**Finding the strain along a shortest lattice vector under uniaxial stress at which Bi2S3 (single layer) reaches a set mean nearest-neighbour distance**

The question is at which strain along a shortest lattice vector under uniaxial stress the mean nearest-neighbour distance of Bi2S3 (single layer) comes to 2.781 Å, within 0.001 Å. The runs use PET-MAD-S 1.6 in UPET. The choice of setting is limited to 0, +1.5, +3 and +6 %.

At +1.5 %, the first run gives 2.776 Å. Below the target. One point gives no direction. Second run at +6 %: 2.764 Å.

A straight line through the last two runs reaches the target at about −0.4 %. The nearest available setting is 0 %. It gives 2.781 Å. This is close enough. The search stops.